We're searching for the biaxial strain in the (001) plane that gives ZnPdRuPb (P4mm) a maximum zone-centre phonon frequency without LO shift of 186.24 cm⁻¹, plus or minus 0.40 cm⁻¹, by running PBEsol in the unnamed code at several settings. We can only run the calculation at a fixed set of settings, namely -1.6, -0.8, 0, +0.8 and +1.6 %.

The first run, at +0.8 %, gives 184.12 cm⁻¹. The result is too low. To find out which direction helps, we make a second run at -0.8 %, which comes out at 188.86 cm⁻¹.

If we draw a straight line through the last two runs, it reaches the target at about +0.08 %. The nearest setting we can use is 0 %, and that gives 186.36 cm⁻¹. This is close enough to the target of 186.24 cm⁻¹, and we can stop.

For reference, here is every run in the order it was made.

| strain (%) | max. phonon at Γ, no LO shift (cm⁻¹) |
|---|---|
| 0.8 | 184.12 |
| -0.8 | 188.86 |
| 0 | 186.36 |